Among 11 crystals of space group Cm, the aim is to find one whose minimum direct gap is 0.542 eV, within 0.070 eV. Each candidate is calculated in turn with rSCAN using VASP. All structures used here had previously been relaxed with PBEsol.

For each candidate, the mean atomic mass is already known:

```
candidate  mean atomic mass (u)
YSc3InN5                  40.86
Ga5InP6                   54.11
Ga5InSb6                  99.50
NbVO5                     31.98
AlGa2AsP2                 50.55
Si11Sn                    35.64
AlIn5Sb6                 110.97
TaNbO5                    50.55
Ga5InN6                   45.62
MgZn3O4                   35.56
Ga5InAs6                  76.08
```

For crystals of space group Cm, earlier results suggest that the minimum direct gap is mostly smaller where the mean atomic mass is higher. The choice of candidates follows this trend. Starting with AlGa2AsP2, the minimum direct gap comes out at 1.986 eV. To bring the value down, a crystal with a higher mean atomic mass is chosen: Ga5InSb6, at 99.50 u. It gives 0.150 eV. The result is below the target. The next candidate, Ga5InAs6, has a lower mean atomic mass of 76.08 u and gives 0.594 eV. This crystal is the one that was looked for, so the search ends after three runs.